### Biaxial strain in its plane needed for a given mean nearest-neighbour distance in LiBr (single layer)

Runs with PBE+D4 in VASP 6.6.1 are used to find the biaxial strain in its plane at which LiBr (single layer) reaches a mean nearest-neighbour distance of 2.511 Å. A deviation of up to 0.003 Å is accepted. The runs are limited to 0, +0.8, +1.6 and +3.2 %.

The search begins with a run at 0 %, which gives 2.502 Å. The current value is too low. The next setting follows from physics, because stretching a crystal usually moves its atoms apart. We choose +0.8 %. It yields 2.518 Å. No setting meets the target. The results for the neighbours 0 % and +0.8 % bracket 2.511 Å, but both miss the tolerance. The nearest is +0.8 %, at 2.518 Å. Linear interpolation puts the target near +0.45 %.